Using PBEsol+D3 in GPAW, we search for the pressure that gives AlInAs2 (P-4m2) a volume per atom of 24.19 Å³, within 0.03 Å³. Only the settings 0, 0.5, 1 and 2 GPa were available for the calculations.

The first run, at 0 GPa, gives 24.87 Å³. The value so far is too high. Since pressure lowers the volume per atom, the next setting should lie on the side that corrects this, so we try 1 GPa, which gives 24.52 Å³. A straight line through the last two runs reaches the target at about 1.94 GPa. The nearest available setting is 2 GPa, which gives 24.19 Å³. With this result inside the tolerance, we can stop the search.

All of the runs described above are gathered in the table that follows, in the order they were made.

| pressure (GPa) | volume per atom (Å³) |
|---|---|
| 0 | 24.87 |
| 1 | 24.52 |
| 2 | 24.19 |